Matching a wanted band gap among crystals that contain gallium

The question is which of 14 crystals that contain gallium has a band gap of 2.848 eV, within 0.100 eV. The band gap is calculated with PBE in Quantum ESPRESSO 7.5, for one candidate at a time. Below, the volume per atom of each candidate is given. All values stem from earlier calculations.

| candidate | volume per atom (Å³) |
|---|---|
| AlGa2SbAs2 (Cm) | 25.6 |
| AlGaIn2As2N2 (P2) | 19.1 |
| GaInBi2O6 (P-6m2) | 14.9 |
| Sc2AlGaN4 (Cm) | 10.4 |
| Sc2AlGa3In2O12 (R3) | 11.0 |
| AlGa5As6 (P3m1) | 23.7 |
| ScGaCu2O4 (P-31m) | 12.2 |
| GaInAsP (Cm) | 25.0 |
| GaAs (rock salt) | 19.6 |
| AlGaO3 (R-3c) | 9.5 |
| MgGa2SiO6 (P-6m2) | 10.4 |
| ZnGaAgAs2 (P2/m) | 20.3 |
| GaCuTe2 (I-42d) | 28.3 |
| Al4Ga4As3PN4 (R3m) | 16.8 |

Earlier results for crystals that contain gallium show that those with a larger volume per atom mostly have a smaller band gap. This guides the choice.

The first candidate is GaAs. Its band gap comes out as 0.000 eV. The value is too low. So the search moves to a smaller volume per atom. The next candidate is Sc2AlGaN4 (10.4 Å³), which gives 1.050 eV. This is too low. So the next candidate should have a smaller volume per atom. It is AlGaO3, with a volume per atom of 9.5 Å³. It gives 2.875 eV. So this crystal meets the target of 2.848 eV. The search stops.